### Finding the biaxial strain in the (0001) plane at which InP (wurtzite) has a desired in-plane stress

Using GPAW with PBEsol, we searched for the biaxial strain in the (0001) plane that brought the in-plane stress of InP (wurtzite) to 2.54 GPa, within a tolerance of 0.30 GPa. Only the settings -2, -1, +1 and +2 % were available for the calculations.

The first run, at −1 %, gave −1.47 GPa. The result was too low, so the next setting was taken on the side indicated by the relation that more stretching needs more tensile stress. +1 % was then calculated, giving 1.39 GPa.

Drawing a straight line through the last two points gave an estimate of about +1.8 %. The nearest available setting was +2 %, which gave 2.68 GPa. With this value within the tolerance, the search ended.

The following table records every run described above, in chronological order.

| strain (%) | in-plane stress (GPa) |
|---|---|
| −1 | −1.47 |
| 1 | 1.39 |
| 2 | 2.68 |